This section finds the pressure that gives RbBr (rock salt) a heat capacity at 300 K of 25.02 J/(K·mol of atoms). The tolerance is 0.07 J/(K·mol of atoms). PBEsol calculations in VASP are used. The available settings are 0, 1.5, 3 and 4.5 GPa. No other settings can be run.

We start at 1.5 GPa. The result is 25.36 J/(K·mol of atoms).

Too high. A second run at 0 GPa is needed to see the trend. It gives 26.14 J/(K·mol of atoms).

We reverse direction and run at 3 GPa. The result is 25.02 J/(K·mol of atoms).

At 3 GPa, the result of 25.02 J/(K·mol of atoms) lies within tolerance of the target. The search ends here.